The goal is to find the biaxial strain in the (001) plane that brings the volume per atom of SiGe3 (C2/m) to 21.9 Å³, with a tolerance of 0.1 Å³. Each run is a Tersoff calculation in LAMMPS. Keep in mind that runs exist for -3, -2, -1 and 0 % only.

Our first run is at -2 %. The result is 21.3 Å³.

So far the value is too low. Since stretching a crystal usually gives it more volume, the next run uses 0 %, which gives 21.9 Å³.

That is close enough to the target of 21.9 Å³, and we stop after two runs.